Finding the biaxial strain in the (0001) plane that gives PbS (P6_3mc) a chosen effective hole mass

The task is to find the biaxial strain in the (0001) plane at which PbS (P6_3mc) has an effective hole mass of 0.44 mₑ, within 0.01 mₑ, using r2SCAN-L in VASP 6.6.1. All structures had first been relaxed, using r2SCAN+rVV10. The choice is limited to -2, -1, 0, +1 and +2 %, since runs are possible only there.

Starting at -1 %, the value is 0.42 mₑ.

This is too low, and one run does not show which way to go, so a second run follows at 0 %. It gives 0.44 mₑ.

This meets the target of 0.44 mₑ within the tolerance after two runs.